Which of 13 crystals that contain zinc has a band gap of 2.65 eV, within 0.10 eV? Each candidate is calculated in turn. The calculations use rSCAN in VASP. The structures used here come from an earlier relaxation with r2SCAN.

The mean atomic mass of every candidate is already known. It is listed below.

```
candidate,mean atomic mass (u)
Hf4ZnCdO10 (Amm2),65.73
ZnSnSbP (Cc),84.21
ZnGa4CdO8 (F-43m),41.76
Zn5HgS6 (Pm),59.99
NaZnP (P4/nmm),39.78
Zn5HgTe6 (Pm),107.76
Zn3Hg3Te5O (P3m1),120.99
ZnSn2Pb3S6 (P4mm),93.06
ZnHgO2 (Cmmm),74.49
MgZnSi2O6 (Cm),24.18
Rb2ZnNiCl6 (P-3m1),50.77
Mg3Zn5Te8 (Pm),88.79
CaZn3O4 (Amm2),37.53
```

Earlier results cover crystals that contain zinc. In them, a smaller band gap usually accompanies a higher mean atomic mass. That trend guides which candidate comes next.

A first calculation for Zn3Hg3Te5O gives 0.00 eV. Too low. The next pick is Rb2ZnNiCl6, whose mean atomic mass is lower, at 50.77 u. The result is 2.39 eV. A linear estimate from the last two results points to a mean atomic mass near 43.13 u. The closest candidate left is ZnGa4CdO8, with 41.76 u. Its result is 2.61 eV. This crystal is the one sought. The search ends.